# Matching a target ionisation energy among films that contain antimony

Among 15 films that contain antimony, which one reaches an ionisation energy of 5.244 eV, within 0.060 eV? Calculations with PBEsol in VASP 6.6.1 go through them one at a time. For every candidate, earlier calculations provide the mean nearest-neighbour distance, listed below.

```
candidate          crystal structure    film  mean nearest-neighbour distance (Å)
CaZn2Sb2(11-20)                P-3m1   8.8 Å                                 2.74
Ga3SbAs2(010)                   Imm2  12.3 Å                                 2.48
GaInSbAs(11-20)                 P3m1   4.3 Å                                 2.51
CdSb(001)                       Pbca   4.3 Å                                 2.73
Al2In3SbP4(010)                   Cm   4.1 Å                                 2.42
In5Sb2As3(100)                 I-4m2   4.4 Å                                 2.65
AlGa2Sb2P(11-20)                P3m1   8.4 Å                                 2.50
In3SbP2(11-20)                  P3m1   6.5 Å                                 2.58
AlIn4Sb3As2(010)                  Cm   4.5 Å                                 2.60
Li2TaSbO6(11-20)                 R-3   5.2 Å                                 1.91
AlIn2Sb2P(11-20)                P3m1   8.7 Å                                 2.60
GaAlSb2(11-20)                  P3m1   8.7 Å                                 2.64
Al4Sb3As(010)                     Cm   4.3 Å                                 2.52
Al2Ga2SbAsP2(010)                 Cm   4.0 Å                                 2.35
SrHfBiSb(11-20)                  R3m   8.5 Å                                 2.93
```

The choice is guided by a trend seen earlier for films that contain antimony: those with a larger mean nearest-neighbour distance tend to have a lower ionisation energy.

1. We start with CaZn2Sb2(11-20). Its ionisation energy comes out at 4.005 eV.
2. Too low, so the next pick has a smaller mean nearest-neighbour distance. That is Al2Ga2SbAsP2(010), at 2.35 Å, and it comes out at 5.480 eV.
3. By a straight line through the two latest points, the target corresponds to a mean nearest-neighbour distance of about 2.41 Å. We pick Al2In3SbP4(010), at 2.42 Å, and get 5.522 eV.
4. Against the rule of thumb, Al2In3SbP4(010) took the result further from the target. Clearly mean nearest-neighbour distance is not the whole story, and we continue. Since the result exceeds the target, the next candidate has a larger mean nearest-neighbour distance. We take GaInSbAs(11-20) (2.51 Å) and find 5.227 eV.

This crystal fits the target, and the search ends here.